Search among crystals that contain boron for a target minimum direct gap

This section records a search among 10 crystals that contain boron for one with a minimum direct gap of 2.42 eV, within 0.10 eV. Each candidate was calculated in turn with r2SCAN in VASP. The following table shows, for every candidate, the formation energy known from earlier calculations.

| candidate | structure | formation energy (eV/atom) |
|---|---|---|
| Ga5BN6 | R3 | −0.657 |
| Sc2BN3 | P3m1 | −1.152 |
| HgPb2B2O6 | R-3m | −1.664 |
| AlBN2 | P-4m2 | −1.170 |
| GaPbBO4 | Pnma | −2.122 |
| Al5BN6 | P3m1 | −1.463 |
| B7As2N5 | I-4m2 | −0.386 |
| AlB2AsP2 | I-4m2 | −0.259 |
| AlGaB4N6 | Pm | −0.928 |
| Al2InBAs4 | Cm | −0.230 |

For crystals that contain boron, earlier results indicate that a higher formation energy mostly goes with a smaller value of minimum direct gap, and I chose the candidates with this in mind.

For the first candidate, B7As2N5, the minimum direct gap is 0.62 eV. Since the result is too low, the next candidate has a lower formation energy. I chose Sc2BN3 (−1.152 eV/atom), which gives 2.40 eV. This crystal meets the target of 2.42 eV, and I ended the search here.